Al3Cu2 (P-3m1): setting the volume per atom by biaxial strain in the (10-10) plane

We want to know at what biaxial strain in the (10-10) plane the volume per atom of Al3Cu2 (P-3m1) comes to 14.33 Å³, give or take 0.02 Å³. To find out, we run PBEsol in VASP. The available settings are -1.6, -0.8, 0, +0.8 and +1.6 %. Nothing in between can be computed.

Starting at 0 %, we obtain 14.52 Å³. We know that stretching a crystal usually gives it more volume. With the current value too high, that points towards -1.6 %, and the run there gives 14.28 Å³.

The runs at -1.6 % and 0 % bracket the target. We go to -0.8 %, between them, and get 14.40 Å³. The search ends without a match. The results for -1.6 % and -0.8 %, which sit next to each other, bracket the target of 14.33 Å³, yet both miss it by more than the tolerance. -1.6 % is closer, at 14.28 Å³, and a linear estimate puts the target at about -1.27 %.